Searching films that contain aluminium for a wanted minimum direct gap

Using GPAW 26.7.0 with PBEsol, I went through 15 films that contain aluminium one at a time to find one with a minimum direct gap of 1.3 eV, within 0.1 eV. The table lists the mean nearest-neighbour distance of each candidate, known from previous calculations.

```
candidate          crystal structure                     film  mean nearest-neighbour distance (Å)
InAlN2(010)                   Pna2_1                   13.3 Å                                 1.93
AlInAsP(11-20)                  P3m1                    8.1 Å                                 2.42
AlBN2(010)                    Pmc2_1                   20.1 Å                                 1.66
Al4As3P(010)                      Cm                    4.0 Å                                 2.36
Al4GaAs5(100)                    I-4                   13.5 Å                                 2.48
Al3In2N5(001)                      –  10 Å, In at the surface                                 2.03
Ga3AlAs4(11-20)                 P3m1                   10.0 Å                                 2.44
AlIn2Sb2As(11-20)               P3m1                    6.6 Å                                 2.63
Al2InP3(11-20)                  P3m1                    7.9 Å                                 2.37
Al2GaSb2As(100)                 Imm2                    8.5 Å                                 2.52
Al2O3(001)                      C2/m                   21.9 Å                                 1.79
AlIn2SbAs2(11-20)               P3m1                    8.6 Å                                 2.58
AlTlAsP(11-20)                  P3m1                   10.3 Å                                 2.45
AlInTeC(11-20)                   R3m                    7.1 Å                                 2.20
AlPO4(001)                      P2_1                    4.5 Å                                 1.58
```

Earlier results for films that contain aluminium show that those with a larger mean nearest-neighbour distance mostly have a smaller minimum direct gap. That guides which candidate to try. AlInAsP(11-20) goes first and comes out at 1.6 eV. The result is above the target, so the next candidate should have a larger mean nearest-neighbour distance. Al4GaAs5(100) has 2.48 Å and comes out at 0.6 eV. Too low. Going to a smaller mean nearest-neighbour distance, I picked Ga3AlAs4(11-20) (2.44 Å), which gives 1.4 eV. That is the one. Finished after three runs.